Searching crystals of space group P4/nmm for a wanted maximum zone-centre phonon frequency without LO shift

Our task is to find, among 9 crystals of space group P4/nmm, a crystal whose maximum zone-centre phonon frequency without LO shift is 606.6 cm⁻¹, within 20.0 cm⁻¹. We use PET-MAD-S 1.6 in UPET 0.3.1 and calculate one candidate after another. The table below lists the volume per atom for each candidate, taken from earlier calculations.

| candidate | volume per atom (Å³) |
|---|---|
| CaZnBiF | 20.99 |
| NbAlC | 12.79 |
| SrCaF4 | 14.84 |
| NbPdGe | 16.65 |
| Be2CdGe2 | 15.46 |
| CsLaMoO5 | 18.95 |
| SrCdSbF | 23.66 |
| YInPt2Sb | 22.59 |
| MoSiAs | 15.11 |

Earlier results tell us something useful about crystals of space group P4/nmm: when the volume per atom is larger, the maximum zone-centre phonon frequency without LO shift is mostly lower. This guides which candidate we pick.

First we calculate SrCdSbF and get a maximum zone-centre phonon frequency without LO shift of 243.4 cm⁻¹. Too low. So we look for a smaller volume per atom and choose NbPdGe, at 16.65 Å³. Its result is 273.5 cm⁻¹. That is too low, so next we try a crystal with a smaller volume per atom: NbAlC, whose volume per atom is 12.79 Å³. It gives 733.3 cm⁻¹. A straight line through the last two results puts the target at a volume per atom of about 13.85 Å³. Of the crystals left, SrCaF4 comes nearest, with 14.84 Å³, and it gives 407.9 cm⁻¹. This search ends without finding the crystal we wanted. According to the results so far and the rule we used to choose candidates, its volume per atom should lie between 12.79 Å³ and 14.84 Å³. None of the untried candidates has a volume per atom in that range. Over all four runs, the closest result was the one for NbAlC, at 733.3 cm⁻¹.